# Tuning the density of HfO2 (P4_2/nmc) by biaxial strain in the (001) plane

Calculations with PBEsol, carried out in VASP, are used to find the biaxial strain in the (001) plane that brings the density of HfO2 (P4_2/nmc) to 11.284 g/cm³, within 0.030 g/cm³. The data cover the settings -3, -2, -1 and 0 % and no others.

At -1 %, the starting point, the result is 10.967 g/cm³. The value so far is too low. Since stretching a crystal usually lowers its density, the next setting is -3 %, on the side this points to. It gives 11.302 g/cm³. That result meets the target of 11.284 g/cm³ within the tolerance, so no further runs are needed.